### Finding a crystal with a chosen density among crystals that contain hafnium

Target: density of 8.73 g/cm³ ± 0.20 g/cm³ among 10 crystals that contain hafnium. Candidates are calculated one by one with PBE in GPAW. Already available for all candidates is the mean atomic mass:

| candidate | mean atomic mass (u) |
|---|---|
| HfSi5Ge2C4 (Pmm2) | 42.68 |
| HfTi2NbSi4 (Pmmm) | 59.93 |
| HfTiGe2 (Pmmn) | 92.90 |
| Hf2SN (P4/mmm) | 100.76 |
| Zr2HfTiO8 (P-42m) | 44.73 |
| Hf4Si3Ge (P2/m) | 108.86 |
| HfBrCl (P4/nmm) | 97.95 |
| ZrHfTiVO8 (Cmm2) | 41.38 |
| HfNiSn (half-Heusler) | 118.63 |
| ZrHfSi4Sn2O16 (P-4m2) | 36.48 |

In earlier results for crystals that contain hafnium, mean atomic mass and density mostly rise together: a higher mean atomic mass goes with a higher density. The next candidate is chosen on that basis.

Run 1, ZrHfSi4Sn2O16: 5.45 g/cm³. The result is too low. Moving to a higher mean atomic mass, HfTiGe2 at 92.90 u gives 8.73 g/cm³. This crystal is the one that was looked for, and the search ends.